Goal: find the pressure at which the volume per atom of NiSi (Pmmn) reaches 10.67 Å³, within 0.03 Å³. Calculations with PBEsol in SIESTA 5.4.2 are used to answer this. Available settings for the runs: 0, 4, 8 and 12 GPa, and no others.

Run 1, at 8 GPa, comes out at 10.84 Å³. Because pressure lowers the volume per atom, a value that is too high means stepping toward 12 GPa. Result: 10.66 Å³. That is within tolerance, so the search stops here. Exactly 10.67 Å³ would correspond to about 11.78 GPa, interpolated between runs.